Among 13 crystals of space group Cm, find one with an effective electron mass of 0.437 mₑ (tolerance 0.020 mₑ). Calculations: r2SCAN in the unnamed plane-wave code, one candidate per run.

Here are the candidates with their minimum direct gap, taken from earlier calculations:

```
candidate     minimum direct gap (eV)
AlGaIn2Sb3As                     0.40
NbVO5                            2.35
Ga3SbN4                          1.48
B6AsN5                           1.50
Y7AlN8                           1.87
La2SiGeO7                        4.95
MgZnCd4Te6                       1.44
Hf4TeSe2S5                       0.32
YGa2InN4                         1.44
MgSn3O4                          1.41
Al5Ga3As4P4                      0.71
AlGa2In3N6                       1.06
ZnHgSe2                          0.40
```

The choice uses a trend from earlier results for crystals of space group Cm: where the minimum direct gap is larger, the effective electron mass is mostly larger too. I started with Ga3SbN4. Its effective electron mass comes out as 0.356 mₑ. As the value fell short of the target, Y7AlN8, whose minimum direct gap is larger at 1.87 eV, was calculated next and gave 0.521 mₑ. Linear estimate: the target sits at a minimum direct gap near 1.67 eV. Of the remaining candidates, B6AsN5 (1.50 eV) is closest, giving 0.443 mₑ. That is the one, so no further candidates need to be checked.